The biaxial strain in the (0001) plane is sought at which Si9Ge (R3m) has a strain normal to the plane of -1.04 %, within 0.20 %, using calculations with SevenNet-0 in SevenNet. No settings other than -3, -1.5, +1.5 and +3 % were accessible to the calculations.

The initial run at -1.5 % yields 1.15 %.

The value so far is too high. Since a crystal that is stretched in a plane usually gets thinner across it, the next setting is +1.5 %, which gives -1.02 %.

The result meets the target of -1.04 % within the tolerance, so the search stops here.